At which biaxial strain in the (001) plane does the minimum direct gap of SiGeN2O (Cm) come to 3.808 eV, within 0.010 eV? Calculations with PBEsol in GPAW 26.7.0 answer the question. Runs exist only at the following settings: -1.5, -1, -0.5 and 0 %.

Starting at −1 %, the calculation gives 3.734 eV.
Too low, but one run leaves the direction unknown. We therefore run at 0 %, which yields 3.595 eV.
Drawing a straight line through the last two results, we expect the target at about −1.53 %. The run at −1.5 %, the nearest option, yields 3.806 eV.
The result is close enough to the target, and no further run is needed.